### Finding the biaxial strain in the (0001) plane that gives PdIr (R-3m) the wanted density

The question here is what biaxial strain in the (0001) plane brings the density of PdIr (R-3m) to 16.28 g/cm³, to within 0.05 g/cm³. Calculations with PBE in SIESTA answer it. For this check, the available settings are -2.4, -1.2, 0, +1.2 and +2.4 %, so the answer has to come from one of those.

The first calculation, at 0 %, gives 16.77 g/cm³. Stretching a crystal usually lowers its density. Given that the value is too high, +1.2 % is the sensible next setting, and it gives 16.51 g/cm³. Drawing a straight line through the last two results puts the target near +2.3 %. I ran the nearest setting, +2.4 %, and got 16.25 g/cm³. Good enough. The search ends here, after three runs in total.